**The biaxial strain in the (0001) plane at which AlGa2P3 (P3m1) reaches the wanted volume per atom**

The aim was a volume per atom of 19.741 Å³ for AlGa2P3 (P3m1), within 0.060 Å³, by adjusting the biaxial strain in the (0001) plane. All runs were PBE+D4 calculations in VASP 6.6.1. Bear in mind that the only settings available for runs are -1.2, 0, +1.2 and +2.4 %.

The first run, at 0 %, gave 20.114 Å³.

So far the value had come out too high. As stretching a crystal usually gives it more volume, the sensible next step was −1.2 %, and that run gave 19.751 Å³.

That falls within the tolerance, so no further runs were needed.